# Selection of crystals that contain niobium with a given shear modulus

The aim is to find, among 10 crystals that contain niobium, one with a shear modulus of 21 GPa within 4 GPa. Candidates are calculated one after the other with PET-OMAD-S in UPET.

The following table gives each candidate with its formation energy, taken from earlier calculations.

```
candidate	structure	formation energy (eV/atom)
NbW2CN2	P3m1	-0.5740
Nb3Ir	Pm-3n	-0.4127
Hf2NbC3	I4/mmm	-0.9099
Zr2NbCN2	P3m1	-1.4868
TiNbSi2Ge2	C2	-0.5626
Ta3Nb	Cmmm	0.0016
Hf4Ta5NbSi6	P3	-0.6871
Nb4CN3	P4/mmm	-1.0497
ZrTa3Nb4N8	P3m1	-1.3921
HfTaNb2N4	P2/m	-1.3574
```

The choice is guided by earlier results for crystals that contain niobium, in which a higher formation energy mostly coincides with a lower shear modulus.

We start with ZrTa3Nb4N8, which gives 166 GPa.

The value is too high, so we turn to Ta3Nb, whose formation energy is higher at 0.0016 eV/atom. Its result is 23 GPa.

This crystal meets the target of 21 GPa within the tolerance, and the search stops.